Our question is at what biaxial strain in the (0001) plane the density of SiO2 (P3_121) reaches 2.69 g/cm³, allowing a tolerance of 0.01 g/cm³. To answer it, we run calculations with rigid-ion Morse in LAMMPS. Only -1.5, -0.75, 0, +0.75 and +1.5 % are available as settings for the runs, and any answer must be chosen from among them.

To get started, we calculate at -0.75 % and obtain 2.65 g/cm³. Because the current value is too low, we need to push it the other way. Here a basic physical fact helps: stretching a crystal usually lowers its density. Following it, we choose -1.5 % and obtain 2.69 g/cm³. The result lies within the tolerance, which means the search is finished. Reaching 2.69 g/cm³ took two runs.